Among 11 crystals that contain arsenic, one is wanted with a Debye temperature of 247.9 K, give or take 10.0 K. The Debye temperature comes from MACE-MPA-0 calculations in MACE 0.3.16, run for one candidate at a time. The table below lists the mean nearest-neighbour distance of each candidate, taken from earlier calculations.

```
candidate              mean nearest-neighbour distance (Å)
Al2Ga4As5N (P3m1)                                     2.35
Ti2AsC (R-3m)                                         2.28
Nb2BAs (P6_3/mmc)                                     2.39
LaAs (rock salt)                                      3.10
GaIn5Sb3As3 (Cm)                                      2.70
Al2In5As5P2 (R3m)                                     2.56
Al3BSb2As2 (Amm2)                                     2.37
EuAl2GaAs (P3m1)                                      2.67
PdGeAs (half-Heusler)                                 2.64
AlGa7As7P (Cm)                                        2.46
Ga3In2As5 (Imm2)                                      2.53
```

For crystals that contain arsenic, earlier results point to a simple pattern: the mean nearest-neighbour distance and the Debye temperature tend to move in opposite directions. A larger mean nearest-neighbour distance mostly means a lower Debye temperature, and the choice follows from that.

The first crystal calculated is PdGeAs. Its Debye temperature is 157.9 K. That is too low, so the next candidate has a smaller mean nearest-neighbour distance: AlGa7As7P, with 2.46 Å. It gives 312.5 K. A linear estimate from the last two results points to a mean nearest-neighbour distance of about 2.54 Å. Ga3In2As5, at 2.53 Å, is the nearest of those left, and its result is 247.9 K. So this is the crystal in question, and the search stops after three runs.